Candidates: 12 crystals of space group I-4m2 that contain silicon. Target volume per atom 16.89 Å³ ± 0.50 Å³. One calculation per candidate, PET-MAD-S 1.6, UPET 0.3.1.

Listed below: candidates and mean atomic mass (known beforehand).

\begin{tabular}{lr}
\hline
candidate & mean atomic mass (u) \\
\hline
Si3GeSn2 & 65.7 \\
TaSi & 104.5 \\
GaSi & 48.9 \\
ZrHfSiGeO8 & 41.5 \\
CaAuPdSi2 & 79.9 \\
InSi2SbO8 & 35.1 \\
SiGe4 & 63.7 \\
Si12Ge3C & 35.4 \\
Zr2SiPbO8 & 45.5 \\
Si5Sn & 43.2 \\
SiGe9 & 68.2 \\
SiPb & 117.6 \\
\hline
\end{tabular}

The choice of candidates relies on earlier results for crystals of space group I-4m2 that contain silicon, in which a higher mean atomic mass has mostly come with a larger volume per atom.

Began with SiGe4, which gives 22.31 Å³.

Above target. The next candidate, InSi2SbO8, has a lower mean atomic mass of 35.1 u and returns 10.70 Å³.

Linear estimate: mean atomic mass about 50.3 u. Closest remaining candidate GaSi (48.9 u): 16.75 Å³.

This is the crystal sought. Search closed.